**Which of the crystals that contain nitrogen has the wanted band gap**

We want a crystal with a band gap of 0.51 eV, to within 0.10 eV, from a list of 8 crystals that contain nitrogen. The calculations, with optB88-vdW in Quantum ESPRESSO 7.5, go one candidate at a time. The crystal structures used here had been relaxed beforehand with a different method, r2SCAN. The following table shows the mean atomic mass of each candidate, a property available before the search begins.

<table>
<tr><th>candidate</th><th>mean atomic mass (u)</th></tr>
<tr><td>CdCN2 (R-3m)</td><td>38</td></tr>
<tr><td>SrCN2 (R-3m)</td><td>32</td></tr>
<tr><td>NbMo3C2N2 (Pm)</td><td>54</td></tr>
<tr><td>Y6ScAlN8 (R-3m)</td><td>45</td></tr>
<tr><td>Y6ScGaN8 (R-3m)</td><td>48</td></tr>
<tr><td>MgCN2 (R-3m)</td><td>16</td></tr>
<tr><td>Y6ScInN8 (R-3m)</td><td>50</td></tr>
<tr><td>SnCN2 (R-3m)</td><td>40</td></tr>
</table>

In earlier results for crystals that contain nitrogen, the mean atomic mass and the band gap have mostly moved in opposite directions, so that a higher mean atomic mass meant a smaller band gap. The search follows this trend.

For MgCN2, tried first, the band gap is 3.77 eV. The last result lies above the target, which calls for a higher mean atomic mass. The candidate SnCN2, at 40 u, yields 0.44 eV. The calculation for SnCN2 gives 0.44 eV, close enough to 0.51 eV, and the search ends after two runs.